## Finding the biaxial strain in the (001) plane at which Nb2Mo2Se5S (Pm) reaches a set volume per atom

At which biaxial strain in the (001) plane does the volume per atom of Nb2Mo2Se5S (Pm) come to 19.77 Å³? The tolerance is 0.04 Å³. Runs are done with PBE in VASP. The choice is limited to 0, +0.8, +1.6 and +2.4 %. Runs at other settings are not possible.

Run 1, at 0 %: 19.53 Å³. Stretching a crystal usually gives it more volume. The value so far is too low. So +0.8 % is tried next. It gives 19.78 Å³. The value is within the tolerance. The target was 19.77 Å³. Runs made: two runs. Between the runs, interpolation gives about +0.768 % for exactly 19.77 Å³.